### Selecting one of the crystals that contain copper by its volume per atom

Which of 12 crystals that contain copper has a volume per atom of 10.65 Å³, within 0.70 Å³? The volume per atom is calculated for one candidate at a time, with r2SCAN in the unnamed code.

The mean atomic mass is already available for each candidate. It is shown in the table.

<table>
<tr><th>candidate</th><th>mean atomic mass (u)</th></tr>
<tr><td>La2GaNi8Cu (P-6m2)</td><td>73</td></tr>
<tr><td>In2CuBiSe2 (I-4m2)</td><td>110</td></tr>
<tr><td>Zr2Ti2CuAg (P4mm)</td><td>75</td></tr>
<tr><td>Ga2TlCuTe4 (I-42m)</td><td>115</td></tr>
<tr><td>AlGaCu2O4 (P-3m1)</td><td>36</td></tr>
<tr><td>Al5Co2Cu3 (P4/mmm)</td><td>44</td></tr>
<tr><td>CuO (P4_2/mmc)</td><td>40</td></tr>
<tr><td>Al4CuIr5 (P4/mmm)</td><td>113</td></tr>
<tr><td>Nb2Cu3O8 (P-1)</td><td>39</td></tr>
<tr><td>Cu2Pt (I4/mmm)</td><td>107</td></tr>
<tr><td>Ni3Cu3Sb2 (P-4m2)</td><td>76</td></tr>
<tr><td>Cu2SiTe3 (Imm2)</td><td>90</td></tr>
</table>

Earlier results for crystals that contain copper suggest a rule. A higher mean atomic mass mostly comes with a larger volume per atom. Candidates were chosen with this in mind.

In2CuBiSe2 is calculated first. Its volume per atom comes out as 28.85 Å³. This is too high. A crystal with a lower mean atomic mass is next. This is AlGaCu2O4, with a mean atomic mass of 36 u. It gives 10.39 Å³. This crystal is therefore the one sought.